### Lattice parameter b of TaNb3S8 (Imm2) as a function of pressure

Using VASP 6.6.1 with rev-vdW-DF2, runs for TaNb3S8 (Imm2) at different values of pressure are made until the lattice parameter b comes within 0.060 Å of 22.719 Å. Only 0, 1.5, 3 and 4.5 GPa are available as settings for the runs.

Run 1, at 4.5 GPa, comes out at 22.556 Å.

Because pressure usually shortens the lattice parameters, a value that is too low means stepping toward 3 GPa. Result: 22.832 Å.

Neither 3 GPa nor 4.5 GPa comes within tolerance of the target, although the two neighbours bracket 22.719 Å. Of the two, 3 GPa is closer, at 22.832 Å. By linear interpolation the target would sit at about 3.6 GPa.